Which of the crystals that contain niobium has the shear modulus we want?

There are 11 crystals that contain niobium to choose from, and the target is a shear modulus of 109 GPa, within 5 GPa. Each candidate gets its own PET-OMat-S calculation in UPET.

Earlier calculations already give the formation energy of each candidate, as the table shows.

| candidate | formation energy (eV/atom) |
|---|---|
| Ta2Nb2CN2 (I-4m2) | -0.8332 |
| NbMnP2 (P-3m1) | -0.7195 |
| Zr2NbCN2 (P-3m1) | -1.2535 |
| NbCr4N5 (Immm) | -0.5356 |
| TiTa8NbMo2 (P-1) | -0.0490 |
| NbAlCoNi (Pmmm) | -0.2832 |
| NbMnBi2 (P-3m1) | 0.3464 |
| TaNbGa2N4 (P-6m2) | -0.5448 |
| TaNb3Bi2As2 (Pmm2) | -0.0482 |
| TaNb2C3 (C2/c) | -0.5643 |
| TaNbRe2 (C2/m) | -0.1719 |

For crystals that contain niobium, earlier calculations suggest that the shear modulus is mostly lower when the formation energy is higher. The choice of candidates follows that trend.

The search starts with TaNb2C3, which gives 163 GPa. Since the value is above the target, TaNbRe2 follows, its formation energy of -0.1719 eV/atom being higher. It returns 111 GPa. This is the crystal the search was looking for, found after two runs.